# Adjusting biaxial strain in the (11-20) plane to set the in-plane stress of KNiP3O9 (R3)

The question was at which biaxial strain in the (11-20) plane the in-plane stress of KNiP3O9 (R3) reached 0.347 GPa, within 0.080 GPa. It was answered with CHGNet 0.3.0 calculations in the chgnet package. Runs were available for -1.5, -0.75, +0.75 and +1.5 %, and only for these.

The run at +1.5 % came first and yielded 0.764 GPa. -0.75 % was run next and gave -0.406 GPa. It lay on the side indicated by physics, since more stretching needs more tensile stress and the value so far had been too high.

From the last two runs, a linear estimate placed the target near +0.70 %. Since +0.75 % was the closest available setting, it was used, giving 0.347 GPa. The search ended here, since the result was within the tolerance.